For 12 crystals that contain oxygen, the aim is to find one with a refractive index of 1.85 (tolerance 0.02). The refractive index was obtained one candidate at a time, using PBE in Quantum ESPRESSO. All structures were relaxed with PBEsol before these calculations were carried out. From earlier calculations, band gap is available for every candidate and is given in the table below.

| candidate | structure | band gap (eV) |
|---|---|---|
| AlAgO2 | P6_3/mmc | 1.6 |
| AlBO3 | R-3c | 5.9 |
| LiTaO3 | R3c | 3.8 |
| SrNb2O6 | P4/mmm | 1.6 |
| ZnBe3O4 | I-42m | 4.5 |
| Mg4TiSiO8 | F-43m | 4.7 |
| HfTiO4 | Cmmm | 2.2 |
| ZrO2 | I4_1/amd | 4.0 |
| TiO2 | rutile | 1.9 |
| Mg4SiPbO8 | F-43m | 1.8 |
| Mg2ZnO3 | P-3m1 | 3.2 |
| RbNbO3 | Amm2 | 2.2 |

Previous results on crystals that contain oxygen were used as a guide. For these, a larger band gap has mostly been accompanied by a lower refractive index.

For AlBO3, taken as the first candidate, 1.78 is obtained.

This is too low, so a crystal with a smaller band gap is taken next: Mg4TiSiO8, with a band gap of 4.7 eV. It gives 1.86.

This crystal is thus the one that was sought, found after two runs.